The pressure that gives In2Au (antifluorite) a chosen elastic constant C12

The target is an elastic constant C12 of 75.42 GPa for In2Au (antifluorite), with a tolerance of 1.00 GPa. The setting varied is the pressure. Each run uses PBEsol in Quantum ESPRESSO 7.5. Only the settings 0, 1, 2, 3 and 4 GPa were available for the runs.

At 0 GPa, the calculation yields 59.08 GPa.
Since the first setting lies at one end of the range, a result that is too low leaves only one side open. The search moves to 2 GPa. This run gives 69.80 GPa.
A straight line through the last two runs reaches the target at about 3.0 GPa. The nearest available setting is 3 GPa. It gives 75.13 GPa.
The result is within the tolerance. No further runs are needed.

The runs described above are summarised here in the order in which they were performed.

| pressure (GPa) | C12 (GPa) |
|---|---|
| 0 | 59.08 |
| 2 | 69.80 |
| 3 | 75.13 |